At what pressure does BaNaNbBiO6 (F-43m) have a lattice parameter a of 8.318 Å, within 0.010 Å? This is determined by calculation, using CHGNet 0.3.0 in the chgnet package. For this study, calculations are possible at 0, 4, 8, 12 and 16 GPa and at no other setting.

The first run, at 0 GPa, gives 8.489 Å. The value so far is too high. Since pressure usually shortens the lattice parameters, the next setting is 4 GPa, on the side this indicates. It gives 8.391 Å.

A straight line through the last two runs reaches the target at about 7.0 GPa. The nearest available setting is 8 GPa, which gives 8.324 Å. This is within tolerance of the target, so the search ends after three runs.